Target for BN (wurtzite): a density of 3.49 g/cm³, within 0.03 g/cm³. I vary the share of N replaced by P and calculate each setting with GFN1-xTB in tblite. The settings available to me are 0, 33.3, 66.7, 83.3 and 100 %, and no others.

Starting point: 83.3 %, giving 3.00 g/cm³. The value is below the target, but one point is not enough to know which way to go. At 100 % I get 2.90 g/cm³.

Drawing a straight line through the last two results, I expect the target near 1 %. I run the closest setting, 0 %, and get 3.49 g/cm³. That is within the tolerance, so I stop here after three runs.